# Screening crystals that contain ruthenium for a target density

Task: find which of 15 crystals that contain ruthenium has a density of 11.609 g/cm³, within 0.400 g/cm³. Density calculated one candidate at a time with PBE in VASP. Mean atomic mass of each candidate, already known:

```
candidate     structure  mean atomic mass (u)
AlRuBi2O6            R3                 64.20
CoNi2RuSi8           Cm                 41.84
IrRu2         CdI2 type                131.45
Ti2NiRu          P4/mmm                 63.87
Zr3Ni2RuSi3        P3m1                 64.04
Ti2CoRuSi8         P2/m                 40.03
IrRuSi2          Pmn2_1                 87.36
TiAl3Ru2           Pmmm                 55.16
V2FeRu           P4/mmm                 64.70
RuW              P4/mmm                142.45
LaRu3Sn2         P6/mmm                113.26
NbRu             P4/mmm                 96.99
RuSnPb2O6          Pmm2                 73.02
Ru3Mo        Cu3Au type                 99.79
MnRuO3              R3c                 40.80
```

Among crystals that contain ruthenium, those with a higher mean atomic mass have mostly had a higher density in earlier results, so the search uses mean atomic mass as a guide.

The first candidate, TiAl3Ru2, gives 6.343 g/cm³. Below target, so higher mean atomic mass next: Ru3Mo, mean atomic mass 99.79 u, gives 11.669 g/cm³. This crystal fits. No further candidates checked.